### Maximum zone-centre phonon frequency without LO shift as a selection criterion for crystals of space group C2/m

Problem: from 12 crystals of space group C2/m, find a crystal with a maximum zone-centre phonon frequency without LO shift of 250 cm⁻¹ (tolerance 10 cm⁻¹). The maximum zone-centre phonon frequency without LO shift is computed with PET-MAD-S 1.6 in UPET 0.3.1 for one candidate at a time. Earlier calculations give the following values of volume per atom for the candidates.

```
candidate,volume per atom (Å³)
Zr8Si7Ge,18.641
W3Si4Ge2,13.907
Hf3As4,21.454
Y2Sc3N5,12.686
MgPtSe2,21.036
VWSi4,12.850
NaAg4Cl5,21.644
Li3In2Bi2,24.073
WMo5N6,9.986
W5Se8,19.762
BaW2S6,25.398
Ta3NbC4,11.146
```

For crystals of space group C2/m, earlier results suggest that a larger volume per atom usually comes with a lower maximum zone-centre phonon frequency without LO shift, so the choice follows that trend.

The first candidate is W3Si4Ge2. Its maximum zone-centre phonon frequency without LO shift comes out as 416 cm⁻¹. Since the value exceeds the target, we turn to a crystal with a larger volume per atom, MgPtSe2 (21.036 Å³). Its result is 256 cm⁻¹. With a result this close to 250 cm⁻¹, this crystal is the one looked for, and the search is complete.